Our task is to find the biaxial strain in the (0001) plane that brings the density of WMoS4 (P-3m1) to 6.867 g/cm³, within 0.020 g/cm³. Each trial is a calculation with PBE+D3(BJ), run in GPAW 26.7.0. Runs can only be made at -3, -2, -1 and 0 %.

At -1 %, the starting point, the value comes out as 6.626 g/cm³.

Here the result is too low. Since stretching a crystal usually lowers its density, we can tell where to look rather than guess. The next run uses -3 %, and it yields 6.854 g/cm³.

The result lies within the tolerance, so no further runs are needed.